Finding a crystal with a set shear modulus among crystals that contain oxygen

The question in this part is which of 13 crystals that contain oxygen has a shear modulus of 67.34 GPa, within 2.00 GPa, where the shear modulus is calculated for one candidate at a time with MACE-MPA-0+D3(BJ) in MACE.

The volume per atom of each candidate is already known from earlier calculations and is listed in the table below.

| candidate | structure | volume per atom (Å³) |
|---|---|---|
| ScGa3O6 | R3 | 10.284 |
| NbAsO4 | P-1 | 13.733 |
| NaTeHO4 | P2_1/c | 13.786 |
| SiGe3N4O2 | P1 | 13.369 |
| LiNbO3 | R3c | 10.813 |
| Zr3GeO8 | Cmmm | 12.208 |
| BaSrZrPdO6 | F-43m | 13.682 |
| BaCaTi2O6 | P4mm | 12.408 |
| SrCaO2 | R-3m | 15.373 |
| LuAl3O6 | R3 | 9.553 |
| MgGaInO4 | Imma | 11.729 |
| Zr2HfTiO8 | C222 | 13.800 |
| TaPb2BiO6 | C2/m | 15.178 |

Among crystals that contain oxygen, previous results suggest that when the volume per atom is larger, the shear modulus is mostly lower, so this relation was used to select candidates.

The first calculation was done for TaPb2BiO6, and the result is 38.42 GPa.

Since the result is too low, I chose a crystal with a smaller volume per atom next, namely SiGe3N4O2 (13.369 Å³), and it gives 61.14 GPa.

According to a straight line through the last two results, a volume per atom of about 12.875 Å³ should meet the target. The closest of the remaining crystals is BaCaTi2O6, with 12.408 Å³, which gives 53.26 GPa.

The value for BaCaTi2O6 moved away from the target instead of toward it, so the volume per atom is not the whole story, and further candidates were tried. Since the result is too low, I chose a crystal with a smaller volume per atom next, namely MgGaInO4 (11.729 Å³), and it gives 67.62 GPa.

This meets the target: MgGaInO4 gives 67.62 GPa, after four runs in total.